# Locating a crystal of specified refractive index at 589 nm with excitons among crystals that contain nitrogen

Candidates are drawn from 9 crystals that contain nitrogen, and for each in turn the refractive index at 589 nm with excitons is calculated with HSE06+BSE in VASP. The aim is a value of 2.44, within 0.01. Before these calculations, the structures were relaxed with r2SCAN+rVV10.

The known mean atomic masses of the candidates are as follows.

| candidate | mean atomic mass (u) |
|---|---|
| BN (wurtzite) | 12 |
| Ga2BN3 (Amm2) | 32 |
| BN (zinc blende) | 12 |
| AlB2N3 (Cm) | 15 |
| BN (P6_3/mmc) | 12 |
| GaN (P-6m2) | 42 |
| BN (R3m) | 12 |
| GaB2N3 (Amm2) | 22 |
| Ga5BN6 (P-62m) | 37 |

Among crystals that contain nitrogen, a higher mean atomic mass has mostly gone with a higher refractive index at 589 nm with excitons in earlier results, and the choice is guided by this. The first calculation, for Ga2BN3, yields 2.34. The value lies below the target, so GaN, whose mean atomic mass of 42 u is higher, is calculated next, giving 2.55. From the last two results, a linear estimate suggests a mean atomic mass of about 37 u. The remaining candidate nearest to this is Ga5BN6 (37 u), giving 2.44. With the target of 2.44 met within the tolerance, the search ends here, after three runs, with this crystal.